# Using biaxial strain in the (0001) plane to adjust the density of MoP (WC type)

Calculations with PBE in GPAW are used to answer one question: at which biaxial strain in the (0001) plane does MoP (WC type) reach a density of 7.396 g/cm³, within 0.010 g/cm³? The available settings are limited to -2.25, -1.5, -0.75 and 0 %. Other settings cannot be computed.

A first calculation at 0 % gives 7.239 g/cm³. Here the result is too low. Since stretching a crystal usually lowers its density, we can tell where to look rather than guess. The next run uses -1.5 %, and it yields 7.392 g/cm³. That is close enough to 7.396 g/cm³, and we can stop here.